We want the transverse strain of TiGeO4 (Pmmm) to come to -0.65 %, within 0.07 %, by changing the strain along [100] under uniaxial stress. Calculations with PET-MAD-S 1.6 in UPET show when it does. The choice is limited to -2, -1, +1 and +2 %, the only settings at which runs can be made.

At -1 %, the first result is 0.35 %. The value is too high. Since a crystal that is stretched in one direction usually shrinks across it, the next setting to try is +2 %, which gives -0.67 %. That is close enough to -0.65 %, so we stop. Between the runs, exactly -0.65 % would lie at about +1.94 %, by interpolation.